Dependence of the volume per atom of Al3Ni (R-3m) on share of Al replaced by In

The aim is to find the share of Al replaced by In at which the volume per atom of Al3Ni (R-3m) reaches 14.5 Å³, within 0.3 Å³. This is determined by calculations with vdW-DF-cx in SIESTA 5.4.2. No settings other than 0, 33.3, 50, 83.3 and 100 % are accessible in the calculations.

At 50 %, the first calculation yielded 17.7 Å³. Being above the target, this value calls for a second run to show which way to go. At 100 %, 20.9 Å³ was obtained. The step was in the wrong direction. A run at 33.3 %, on the other side, resulted in 16.6 Å³. Joining the last two results by a straight line puts the target at roughly 1 %. At 0 %, the nearest available setting, the result was 14.5 Å³. With this result inside the tolerance, the search was concluded after four runs.